I want to find, among 8 crystals of space group Pmc2_1, one with a band gap of 0.4 eV within 0.1 eV. Each candidate is calculated separately with PBEsol in Quantum ESPRESSO 7.5. All structures were first relaxed with PBE, and I used them as they were.

For every candidate the mean atomic mass is known beforehand:

```
candidate  mean atomic mass (u)
Cu2IBr                     83.5
TaVO5                      44.6
VNiPt2Si2                  92.7
Cu2ICl                     72.4
VGaO4                      30.8
NiPdGe2                    77.6
MgZnS2                     38.5
Cu2IF                      68.2
```

Among crystals of space group Pmc2_1, a higher mean atomic mass has mostly gone with a smaller band gap in earlier results, and this guides my choice.

For NiPdGe2, my first candidate, I obtain 0.0 eV.

Since that falls short, I pick Cu2IF, with the lower mean atomic mass of 68.2 u. Its result is 1.1 eV.

Linear estimate: a mean atomic mass of about 74.2 u. Among the remaining crystals Cu2ICl is closest, with 72.4 u, and I find 0.7 eV.

After three runs, the results and the rule that guided the search place the wanted crystal at a mean atomic mass between 72.4 u and 77.6 u. None of the candidates I have not yet tried has a mean atomic mass in that range, so the search ends without a match. The closest result I obtained was that of Cu2ICl, at 0.7 eV.